In this part we want to find which of 15 crystals that contain tellurium has a longitudinal speed of sound of 3.7 km/s, within 0.1 km/s. The longitudinal speed of sound is calculated for one candidate at a time with PET-OMat-S+D3(BJ) in UPET. The table below lists the mean nearest-neighbour distance of each candidate, taken from earlier calculations.

| candidate | mean nearest-neighbour distance (Å) |
|---|---|
| In4Cu4Te3SeS4 (P1) | 2.396 |
| GaAuTe2 (I-42d) | 2.673 |
| MgMnTe2 (Pmn2_1) | 2.718 |
| Mg6Te2Se3S (P3m1) | 2.567 |
| In2AgAsTe2 (I-4m2) | 2.707 |
| Bi3SbTe5S (Cm) | 2.971 |
| Mg3Zn2CdHg2Te8 (C2) | 2.705 |
| CdCu2SiTe4 (Ama2) | 2.581 |
| MgCd6Hg5Te6S6 (P31m) | 2.630 |
| Mg2Cd2HgTe2Se3 (P1) | 2.634 |
| MgCd2Te2Se (P3m1) | 2.697 |
| Cd4Te2SeS (Pmm2) | 2.654 |
| CsPt2Te3 (R-3m) | 2.779 |
| Zn8Te7Se (Pmm2) | 2.589 |
| CaSc2Te2Se2 (P2/m) | 2.753 |

To pick candidates, we used a trend from earlier results for crystals that contain tellurium. There, a larger mean nearest-neighbour distance mostly comes with a lower longitudinal speed of sound. We started with GaAuTe2, which gives 3.3 km/s. This is lower than we want, so we went to Mg6Te2Se3S, whose mean nearest-neighbour distance of 2.567 Å is smaller. We get 4.3 km/s. The linear estimate from the last two results is a mean nearest-neighbour distance of about 2.631 Å. We chose MgCd6Hg5Te6S6, the nearest of those left at 2.630 Å, and got 3.2 km/s. Drawing a straight line through the two latest results, we expect the target near a mean nearest-neighbour distance of 2.601 Å. The closest remaining candidate is Zn8Te7Se at 2.589 Å, which gives 3.7 km/s. Since this is within the tolerance of the target, we can stop here.